Finding the share of Al replaced by Ga that gives Al2O3 (R-3c) a chosen lattice parameter a

For Al2O3 (R-3c), the question is at which share of Al replaced by Ga the lattice parameter a reaches 4.94 Å, within 0.01 Å. Calculations with LDA in ABINIT answer it one run at a time. The calculations can only be carried out at a fixed set of settings, namely 0, 25, 50, 75 and 100 %.

We begin at 25 %, which gives 4.77 Å.

The value is below the target, but from one run we cannot yet tell which way the setting should change. A second run at 0 % gives 4.72 Å.

The last step went the wrong way, so the next run is at 50 %, on the other side. It gives 4.83 Å.

The last two points, joined by a straight line, suggest about 100 %. So the next run is at 100 %, the nearest setting, with a result of 4.94 Å.

With 4.94 Å at 100 %, the 4.94 Å target is met after four runs.

Here are the same runs again, set out in a table in the sequence in which they were done.

```
share replaced (%)	a (Å)
25	4.77
0	4.72
50	4.83
100	4.94
```